Volume per atom of NbReSe2S2 (P-6m2) as a function of biaxial strain in the (0001) plane

The question addressed is at which biaxial strain in the (0001) plane the volume per atom of NbReSe2S2 (P-6m2) comes to 19.316 Å³, within 0.100 Å³. It is answered with r2SCAN+D3(BJ) calculations in VASP. The available settings are limited to -3, -1.5, 0, +1.5 and +3 %.

The initial calculation is performed at 0 % and yields 19.910 Å³. Because stretching a crystal usually gives it more volume, and the value so far is too high, the search was moved to -3 %. A value of 18.801 Å³ was found. The last two runs, joined by a straight line, point to about -1.6 %. The nearest setting that can be used is -1.5 %, where 19.347 Å³ is found. The target of 19.316 Å³ is met at -1.5 %, with 19.347 Å³, after three runs.